The target is a density of states near the Fermi level of 0.422 states/eV per atom, within 0.020 states/eV per atom, among 12 crystals that contain tantalum. Each candidate's density of states near the Fermi level is calculated in turn with rev-vdW-DF2 in CP2K 2026.2.

The table gives the known mean atomic mass of each candidate.

| candidate | mean atomic mass (u) |
|---|---|
| TaPtSe2S2 (C2/m) | 99.68 |
| TaMoSe2S2 (P3m1) | 83.16 |
| HfTaB2 (P4/mmm) | 95.27 |
| ZrHfTaSi (Pm) | 119.69 |
| HfTa2C3 (I4/mmm) | 96.07 |
| TaS2 (R3m) | 81.69 |
| Ta3SiGe4 (P-43m) | 107.68 |
| TaWSe3S (P3m1) | 105.63 |
| TaNbMo3 (Cm) | 112.34 |
| TaWCN (Pmm2) | 97.70 |
| HfTaNbC3 (P3m1) | 81.40 |
| TaPtSnS6 (P3m1) | 76.34 |

Earlier results for crystals that contain tantalum point to a rule that holds for most of them: a higher mean atomic mass goes with a higher density of states near the Fermi level. The candidates were picked on that basis.

1. TaNbMo3 comes first. The calculation gives 0.541 states/eV per atom.
2. The result is above the target, so I took TaWSe3S, with a lower mean atomic mass of 105.63 u. It gives 0.425 states/eV per atom.

That meets the target of 0.422 states/eV per atom, and the search stops after two runs.